# Identification of a crystal with a target work function among films with (110) faces that contain tantalum

For a set of 15 films with (110) faces that contain tantalum, a candidate with a work function of 4.750 eV, within 0.050 eV, was sought. The calculations were performed with VASP and PBE, one candidate at a time. For each candidate, the mean nearest-neighbour distance obtained in earlier calculations is summarized in the table below.

| candidate | crystal structure | film | mean nearest-neighbour distance (Å) |
|---|---|---|---|
| TiTaCoRu(110) | P4mm | 6.5 Å | 2.58 |
| ZrTaC2(110) | P4/mmm | 6.9 Å | 2.24 |
| TiTa(110) | CsCl type | 4.6 Å | 2.61 |
| TaAlRu2(110) | P4/mmm | 8.8 Å | 2.61 |
| HfTaNbC3(110) | I4mm | 6.8 Å | 2.19 |
| Ta(110) | bcc | 9.4 Å | 2.78 |
| Ta3Co2Mo(110) | Fmm2 | 8.6 Å | 2.51 |
| TaWMo(110) | Fmm2 | 6.6 Å | 2.64 |
| TiTaC2(110) | P4/mmm | 6.6 Å | 2.15 |
| Ta2NbC3(110) | – | 10 Å, Nb at the surface | 2.17 |
| TaC(110) | rock salt | 6.3 Å | 2.13 |
| TaCo2Ag(110) | Heusler | 8.5 Å | 2.50 |
| Ta2NbSiC2(110) | I4mm | 4.4 Å | 2.16 |
| TaNbRu2(110) | P4/mmm | 8.7 Å | 2.65 |
| ZrTaNb2Tc4(110) | – | 9 Å, Zr at the surface | 2.68 |

For films with (110) faces that contain tantalum, earlier results indicate that the work function is mostly larger when the mean nearest-neighbour distance is larger. This relation was applied in selecting the candidates.

Initially, Ta2NbSiC2(110) was calculated, and its work function was found to be 4.260 eV. The value being below the target, the next candidate was TaCo2Ag(110), which has a larger mean nearest-neighbour distance (2.50 Å). It gave 4.651 eV. According to a linear estimate, the target corresponded to a mean nearest-neighbour distance of about 2.59 Å. The next candidate was TiTaCoRu(110) (2.58 Å), which gave 4.450 eV. The value for TiTaCoRu(110) runs against the assumed trend and lies further from the target, which shows that more than the mean nearest-neighbour distance is involved. Further candidates were considered. A crystal with a larger mean nearest-neighbour distance was required, since the result was too low. For Ta(110), with 2.78 Å, the calculation yielded 4.764 eV. This crystal matches the target of 4.750 eV within the tolerance and was accordingly taken as the result of the search.